Goal: a minimum direct gap of 2.128 eV, within 0.090 eV, among 14 films with (010) faces. One candidate per run, calculated with PBE in VASP. Each candidate's mean nearest-neighbour distance, as obtained in earlier calculations, is given here.

```
candidate	crystal structure	film	mean nearest-neighbour distance (Å)
La2S2O(010)	Pnma	4.1 Å	2.49
Al4GaSb4As(010)	Cm	4.3 Å	2.56
LiSbSe2(010)	Cm	8.6 Å	2.59
Li2TaNbO6(010)	Amm2	13.3 Å	1.90
Ga3As2P(010)	Imm2	18.0 Å	2.42
NaLiCl2O8(010)	Amm2	6.8 Å	1.58
AlBN2(010)	Cm	6.8 Å	1.57
B2AsN(010)	Cm	5.6 Å	1.61
SiGeO4(010)	Cmmm	6.2 Å	1.79
Ga3SbAsP(010)	Cm	4.1 Å	2.40
ZnCd2Te2S(010)	Cm	6.6 Å	2.51
ScGaN2(010)	Pmmn	4.5 Å	2.14
AlGaInAs3(010)	Imm2	8.3 Å	2.51
TlAgSe(010)	Pnma	9.4 Å	2.78
```

In earlier results on films with (010) faces, mean nearest-neighbour distances and minimum direct gaps mostly move in opposite directions, a larger mean nearest-neighbour distance going with a smaller minimum direct gap. The search relies on this.

The first candidate is ZnCd2Te2S(010), with a minimum direct gap of 1.641 eV. Next, with a smaller mean nearest-neighbour distance: Ga3SbAsP(010) (2.40 Å), giving 1.589 eV. Ga3SbAsP(010) runs against the heuristic: its result lies further from the target. Other factors than mean nearest-neighbour distance matter, so the search continues. Next, with a smaller mean nearest-neighbour distance: Li2TaNbO6(010) (1.90 Å), giving 3.318 eV. A straight line through the last two results puts the target at a mean nearest-neighbour distance of about 2.24 Å. Of the remaining candidates, ScGaN2(010) comes nearest (2.14 Å) and gives 2.077 eV. This crystal is the match, found after four runs.